Goal: find the biaxial strain in the (0001) plane at which Cd2SeS (P-6m2) has a density of 6.252 g/cm³, give or take 0.010 g/cm³. Method: r2SCAN in VASP. Calculations were possible at -1.2, 0, +1.2 and +2.4 %, and at no other settings.

At +2.4 % the result is 6.158 g/cm³.

Stretching a crystal usually lowers its density. Given that the value is too low, 0 % is the sensible next setting, and it gives 6.340 g/cm³.

The last two runs, joined by a straight line, hit the target at roughly +1.2 %. +1.2 % is the nearest setting I can use, and it gives 6.247 g/cm³.

Good enough. The search ends here, after three runs in total.